The search asks which of 12 crystals that contain titanium has a minimum direct gap of 2.591 eV, within 0.090 eV. The minimum direct gap is calculated with rVV10 in VASP, one candidate at a time.

The following table lists the candidates together with their formation energy, which earlier calculations had already provided.

\begin{tabular}{lrr}
\hline
candidate & structure & formation energy (eV/atom) \\
\hline
BaTiO3 & cubic perovskite & -3.36 \\
TiPBr & P3m1 & -0.94 \\
Zr3TiSe3S5 & P3m1 & -1.47 \\
Ca2TiSnO6 & P4mm & -2.81 \\
TiSnPb2O6 & P4mm & -2.04 \\
Hf3TiSe3S5 & P3m1 & -1.48 \\
PbTiO3 & cubic perovskite & -2.54 \\
TiSi2O6 & C2 & -2.96 \\
TiSn3Se3S5 & P3m1 & -0.60 \\
HfTiS6 & Pm & -1.23 \\
HfTiO6 & Pm & -2.45 \\
HfTi2Ge3O9 & P4mm & -2.44 \\
\hline
\end{tabular}

For crystals that contain titanium, earlier results show that the formation energy and the minimum direct gap mostly move in opposite directions, with a higher formation energy usually meaning a smaller minimum direct gap. This pattern guided which candidates were tried.

The first candidate is TiPBr, which gives 1.266 eV.

To bring the value up, the search turns to TiSnPb2O6, which has a lower formation energy of −2.04 eV/atom. Its result is 2.297 eV.

The last two results, joined by a straight line, point to a formation energy of about −2.35 eV/atom. Since HfTi2Ge3O9 comes nearest among those left, with −2.44 eV/atom, it is calculated next and gives 2.616 eV.

This crystal is therefore the one the search was looking for, found after three runs.